Using Quantum ESPRESSO with PBEsol+U, we search for the biaxial strain in the (001) plane at which the volume per atom of PbTiO3 (P4mm) equals 12.545 Å³ to within 0.010 Å³. The settings open to us are limited to 0, +0.8, +1.6 and +2.4 %, so only these can be considered.

The first run, at 0 %, gives 12.424 Å³. The result is too low. Physics helps with the next choice here: stretching a crystal usually gives it more volume. Following this, we move to +1.6 %, which gives 12.546 Å³. The result is within the tolerance of the target value, so no further runs are needed. In total the search took two runs.